**Tuning the mean nearest-neighbour distance of SiGeSn2O8 (P2/m) by biaxial strain in the (001) plane**

Which biaxial strain in the (001) plane gives SiGeSn2O8 (P2/m) a mean nearest-neighbour distance of 1.8900 Å? The tolerance is 0.0010 Å. Runs with PBEsol in VASP 6.6.1 settle this. The permitted settings are 0, +1.5, +3 and +4.5 %. Runs at other settings are not possible.

Starting at +4.5 % gives a value of 1.9072 Å. It is known that stretching a crystal usually moves its atoms apart. The value reached so far is too high. The next run therefore uses +3 %. Its result is 1.8984 Å.

A linear estimate from the last two runs puts the target near +1.6 %. The run is made at +1.5 %, the closest setting. The result is 1.8902 Å. The tolerance is met. The search is complete after three runs.